What pressure gives Mg4HfSiO8 (C2/m) a mean nearest-neighbour distance of 1.913 Å, within 0.002 Å? PBE calculations in VASP provide the answer. Calculations are available only at 0, 4, 8, 12 and 16 GPa.

At 16 GPa, the first run gives 1.871 Å. The value so far is too low. Since pressure usually brings the atoms closer together, the next setting is 8 GPa, which gives 1.890 Å. Through the last two results, a straight line meets the target at about -1.7 GPa, so the next run is at 0 GPa. It gives 1.913 Å. This is within the tolerance, so the search ends after three runs.